Which of 15 crystals that contain tantalum reaches a minimum direct gap of 0.92 eV? A deviation of up to 0.10 eV is accepted. The candidates are calculated one after the other, using PBEsol in VASP.

For each candidate, the formation energy was calculated earlier. The table below collects these values.

```
candidate	structure	formation energy (eV/atom)
LaTaO4	I-4m2	-3.1963
Na3Ta2NbB2O12	Amm2	-2.6010
K3TaNb2O9	Cmmm	-2.6809
Ba3SrTaNbO9	P3m1	-3.0363
TaCu3S4	P-43m	-0.6273
ScTaO4	Pnc2	-3.2702
LuTa2AlO8	P2	-3.1698
TaVO5	P4/nmm	-2.6554
Sr2TaInO6	P4/mmm	-2.6948
La2TaAsO8	Cm	-2.8149
KNaTaNbO6	R3	-2.6463
TaAlSn2O6	P4/mmm	-2.2379
KLiTa2O6	R32	-2.7097
Sr2TaAlO6	C2/m	-3.2016
Ta2Te2S9	Fdd2	-0.3680
```

Among crystals that contain tantalum, a higher formation energy mostly goes with a smaller minimum direct gap. Earlier results show this. The search uses it as a guide.

The search starts with KNaTaNbO6. The calculated minimum direct gap is 4.18 eV.

Too high. The next pick is TaCu3S4, whose formation energy is higher, at -0.6273 eV/atom. It gives 2.32 eV.

The last result is too high. A crystal with a higher formation energy is next. This is Ta2Te2S9, with a formation energy of -0.3680 eV/atom. It gives 0.94 eV.

This crystal matches the target of 0.92 eV. The search is complete after three runs.